Which of 11 crystals of three elements has a transverse speed of sound of 1.62 km/s, to within 0.08 km/s? To answer this, the transverse speed of sound is calculated candidate by candidate with PBE+D3, using VASP.

For each candidate, the mean nearest-neighbour distance is already known from previous calculations, as the table shows.

| candidate | mean nearest-neighbour distance (Å) |
|---|---|
| ZnSiN2 (R-3m) | 1.99 |
| Zn2TeS (P-4m2) | 2.44 |
| CsCuCl3 (cubic perovskite) | 2.69 |
| LiAsSe2 (C2/m) | 2.50 |
| LaHS (P4/nmm) | 2.63 |
| Cd2TeS (P-4m2) | 2.64 |
| CsPbCl3 (cubic perovskite) | 3.07 |
| CsHgCl3 (cubic perovskite) | 2.91 |
| Al3SbAs2 (I-4m2) | 2.52 |
| CsCaCl3 (cubic perovskite) | 2.94 |
| ZnGeN2 (R-3m) | 2.09 |

Among crystals of three elements, a larger mean nearest-neighbour distance has in earlier results mostly gone together with a lower transverse speed of sound. The search uses this to decide which candidate to try.

We begin with CsCuCl3, and the calculation gives 2.14 km/s. This is too high, so the next candidate should have a larger mean nearest-neighbour distance. We choose CsHgCl3, whose mean nearest-neighbour distance is 2.91 Å, and obtain 1.65 km/s. Since the value falls inside the tolerance, the search ends here with this crystal as the one sought.